At which biaxial strain in the (100) plane does the density of KVCu2Se4 (Ama2) reach 4.46 g/cm³, within 0.01 g/cm³? This section answers the question with PBE calculations in VASP. Calculations are available at -3, -2, -1 and 0 % and at no other settings.

At 0 %, the first run gives a value of 4.30 g/cm³. At this point the value is too low. It is known that stretching a crystal usually lowers its density, so the search moves to -1 %. The result there is 4.36 g/cm³. From the last two runs, a linear estimate gives about -2.7 %. The run at -3 %, the nearest setting available, yields 4.47 g/cm³. Since this is close enough to 4.46 g/cm³, the search is complete.

The table below lists all the runs described above, in the order in which they were carried out.

\begin{tabular}{lr}
\hline
strain (\%) & density (g/cm³) \\
\hline
0 & 4.30 \\
-1 & 4.36 \\
-3 & 4.47 \\
\hline
\end{tabular}